The search is for one of 11 films with (110) faces with an electron affinity of 4.46 eV, give or take 0.06 eV. Each candidate is calculated in turn with revTPSS in VASP. The structures themselves were not relaxed in these calculations. That step had been done earlier with PBEsol. Previous calculations provide a starting point: the band gap of each candidate, shown here.

```
candidate       crystal structure                     film  band gap (eV)
Zn2TeSe(110)                    –   8 Å, Te at the surface           1.89
CdTe(110)             zinc blende                   13.8 Å           1.48
Zn2SeO(110)                     –    8 Å, O at the surface           0.68
CuBS2(110)                  I-42d                    5.3 Å           1.16
SiGeO4(110)                C222_1                   10.0 Å           3.98
CsKSe(110)           half-Heusler                   14.2 Å           1.97
In2TeS(110)                Pmn2_1                    7.8 Å           0.87
Zn5Se3S2(110)                   –   10 Å, S at the surface           2.02
AgBr(110)                       –  14 Å, Ag at the surface           0.85
Na2Ag5Br7(110)                  –  14 Å, Na at the surface           1.45
InAs(110)                       –   9 Å, As at the surface           0.99
```

For films with (110) faces, earlier results show that band gap and electron affinity tend to move in opposite directions: a larger band gap mostly means a smaller electron affinity. We use this to pick the next candidate. Our first calculation, for Zn5Se3S2(110), gives 3.74 eV. That falls short of the target, which points to a smaller band gap. The choice is Na2Ag5Br7(110), with a band gap of 1.45 eV, and it comes out at 3.01 eV. Na2Ag5Br7(110) breaks the rule of thumb. Its result lies further from the target, which shows that the band gap alone does not decide the outcome. Since the value falls short, we look for a smaller band gap and choose Zn2SeO(110), with 0.68 eV. Its result is 4.69 eV. The last two results, joined by a straight line, reach the target at a band gap of about 0.79 eV. Among the remaining crystals, AgBr(110) is nearest with 0.85 eV, giving 4.45 eV. This is the crystal we were looking for.